# Setting the strain along [11-20] under uniaxial stress to get the target mean nearest-neighbour distance for Sc6InN7 (R-3m)

To see where the mean nearest-neighbour distance of Sc6InN7 (R-3m) comes to 2.2512 Å within 0.0007 Å, I varied the strain along [11-20] under uniaxial stress and calculated each case with PBE in VASP. The settings available to me are 0, +0.75, +1.5 and +2.25 %, and nothing in between.

My first run, at 0 %, gave 2.2653 Å. The value from my first run was too high, and that run had used the last setting available in that direction. That left one side only, so I tried +0.75 % and got 2.2609 Å. The last two runs, joined by a straight line, point to about +2.40 %. I went with +2.25 %, the closest I could do, which gave 2.2515 Å. Close enough to the target, so I stopped here.